The task was to find the biaxial strain in the (0001) plane at which the strain normal to the plane of K5AgSe3 (P-62m) reached -0.033 %, within 0.008 %. This was determined with PBE+D3(BJ) calculations in CP2K 2026.2. The available runs covered -1.5, -0.75, +0.75 and +1.5 %, and nothing in between or beyond.

At +0.75 %, the initial run yielded 0.044 %. The first value was above the target. A probe at -0.75 % was made next and yielded -0.038 %. The tolerance was met, and the search ended here.